# Tuning the mean nearest-neighbour distance of Si6Ge5Sn5 (Cm) by biaxial strain in the (001) plane

To find the biaxial strain in the (001) plane at which Si6Ge5Sn5 (Cm) had a mean nearest-neighbour distance of 2.522 Å, within 0.001 Å, a series of PET-OMat-S calculations was run in UPET 0.3.1. The calculations were restricted to the settings 0, +0.75, +1.5 and +2.25 %, and no other values were accessible.

At 0 %, the first run gave 2.504 Å.
The result up to this point had been too low. As stretching a crystal usually moves its atoms apart, +0.75 % lay on the side that should correct this, and it gave 2.514 Å.
Drawing a straight line through the last two results placed the target near +1.35 %. The closest setting available was +1.5 %, and it gave 2.522 Å.
This was within the tolerance, and the search ended there.